Task: among 16 crystals of space group Pn-3m, find one with a formation energy of −1.01 eV/atom, within 0.05 eV/atom. The formation energy is calculated one candidate at a time with PET-OMAD-S in UPET. Already at hand is the mean atomic mass of every candidate:

```
candidate  mean atomic mass (u)
NaLi3Te2                     50
Mg3Bi2                       98
Al3GaAu2                     91
Cd3Bi2                      151
Cu2S                         53
Na3LiTe2                     55
Sn3Bi2                      155
Cd3As2                       97
Ga3CdPt2                    119
Li2S                         15
Zn3As2                       69
Hg3As2                      150
Ag2S                         83
GeC2N4                       22
Cd3P2                        80
Hg3Sb2                      169
```

Earlier results for crystals of space group Pn-3m show that a higher mean atomic mass mostly goes with a higher formation energy. This guides the choice.

Starting with Mg3Bi2 gives −0.11 eV/atom. Too high. A crystal with a lower mean atomic mass comes next: Li2S, at 15 u. It gives −0.99 eV/atom. Done in two runs: this crystal is the one that was looked for.